We seek, among 10 crystals of space group R3c, a crystal whose mean nearest-neighbour distance equals 2.5897 Å to within 0.0200 Å, calculating the mean nearest-neighbour distance of each candidate in turn with the unnamed code using PBE. The following table records the mean atomic mass, already known for every candidate.

```json
[
  {"candidate": "BiFeO3", "mean atomic mass (u)": 62.56},
  {"candidate": "LiSbS3", "mean atomic mass (u)": 44.98},
  {"candidate": "DyGaO3", "mean atomic mass (u)": 56.04},
  {"candidate": "GaInTe3", "mean atomic mass (u)": 113.47},
  {"candidate": "NaNbO3", "mean atomic mass (u)": 32.78},
  {"candidate": "GaInSe3", "mean atomic mass (u)": 84.29},
  {"candidate": "TiRuO3", "mean atomic mass (u)": 39.39},
  {"candidate": "NaTaS3", "mean atomic mass (u)": 60.02},
  {"candidate": "TiInO3", "mean atomic mass (u)": 42.14},
  {"candidate": "RuBiO3", "mean atomic mass (u)": 71.61}
]
```

Among crystals of space group R3c, earlier results indicate that a higher mean atomic mass mostly goes together with a larger mean nearest-neighbour distance, which served as a guide in selecting the next candidate.

GaInTe3 is taken as the first candidate and yields 2.8008 Å. Because the last value is too high, GaInSe3 is chosen next for its lower mean atomic mass of 84.29 u, yielding 2.5759 Å. As this result meets the target within the tolerance, this crystal is the one being looked for, and the search was complete after two runs.